The task is to find, among 12 crystals that contain germanium, one whose band gap is 1.39 eV within 0.10 eV. Calculations use PBEsol in GPAW with local orbitals, one crystal at a time. The geometries come from an earlier relaxation with HSE06. The table gives the known mean atomic mass for every candidate.

```json
[
  {"candidate": "SiGeN2O (Cc)", "mean atomic mass (u)": 28.9},
  {"candidate": "Ge4Te3Se (Pm)", "mean atomic mass (u)": 94.0},
  {"candidate": "SiGe6O8 (F-43m)", "mean atomic mass (u)": 39.5},
  {"candidate": "ZnGeP2 (I-42d)", "mean atomic mass (u)": 50.0},
  {"candidate": "Cu2HgGeS4 (I-42m)", "mean atomic mass (u)": 66.1},
  {"candidate": "MgBe3Ge4P8 (C2)", "mean atomic mass (u)": 36.9},
  {"candidate": "MgGe2SeS2 (I4/mmm)", "mean atomic mass (u)": 52.1},
  {"candidate": "Zn2Cu4GeSnSe8 (C2)", "mean atomic mass (u)": 75.5},
  {"candidate": "GeSe2 (I-42d)", "mean atomic mass (u)": 76.9},
  {"candidate": "Ge4Te3Se (Cm)", "mean atomic mass (u)": 94.0},
  {"candidate": "CuAgHgGeS4 (I-4)", "mean atomic mass (u)": 71.6},
  {"candidate": "Sc2GeTe4 (I-4m2)", "mean atomic mass (u)": 96.1}
]
```

The choice is guided by earlier results for crystals that contain germanium: where the mean atomic mass is higher, the band gap is mostly smaller.

1. The search starts with Zn2Cu4GeSnSe8, which gives 0.00 eV.
2. The result falls short, so the search moves to a lower mean atomic mass: ZnGeP2 (50.0 u) yields 1.21 eV.
3. Too low. Next comes SiGe6O8, with a lower mean atomic mass of 39.5 u, giving 2.43 eV.

No match found. The expected mean atomic mass runs from 39.5 u to 50.0 u, based on the results so far and the search rule. No untried candidate lies in this interval. The nearest result was that of ZnGeP2, at 1.21 eV.